## Searching crystals that contain sulfur for a crystal with a given minimum direct gap

Among 14 crystals that contain sulfur, we look for a minimum direct gap of 3.2 eV within 0.1 eV, running r2SCAN+D4 calculations in VASP 6.6.1 for one candidate at a time. All structures have already been relaxed with r2SCAN, and we use them as they are. The following table gives the known mean atomic mass for each candidate.

| candidate | structure | mean atomic mass (u) |
|---|---|---|
| ZnCd2SeS2 | I-4m2 | 72 |
| MgAu2SiSe3S | Cm | 89 |
| Cd2SeS | P4/nmm | 84 |
| CdSbS2Br | C2/m | 76 |
| Zn2SeS | Cm | 60 |
| SrSO3 | P2_1/m | 34 |
| NaHS | P2_1/m | 19 |
| Li3PS4 | I-42m | 23 |
| MgS2 | R-3m | 29 |
| MgZnS2 | R3m | 38 |
| MgHg4S5 | I-4 | 99 |
| KGaSO | Pmm2 | 39 |
| KAgSb2S4 | C2 | 65 |
| LaSO | Cmce | 62 |

Among crystals that contain sulfur, a higher mean atomic mass mostly goes with a smaller minimum direct gap, according to earlier results. The search uses this to pick candidates.

First we calculate CdSbS2Br and obtain 1.9 eV. The result is too low, so we move to a crystal with a lower mean atomic mass: Zn2SeS, with 60 u. It gives 2.2 eV. The last value lies below the target, so the next candidate needs a lower mean atomic mass. We choose KGaSO (39 u), which gives 0.6 eV. The result for KGaSO moves away from the target, against the rule of thumb, so mean atomic mass does not decide everything. We continue the search. To bring the value up, we take NaHS, a crystal with a lower mean atomic mass of 19 u. The result is 4.0 eV. The linear estimate through the last two points is a mean atomic mass of 24 u. The nearest candidate still open is Li3PS4, with 23 u. The result is 3.3 eV. This crystal is the one the search looks for, so it ends here.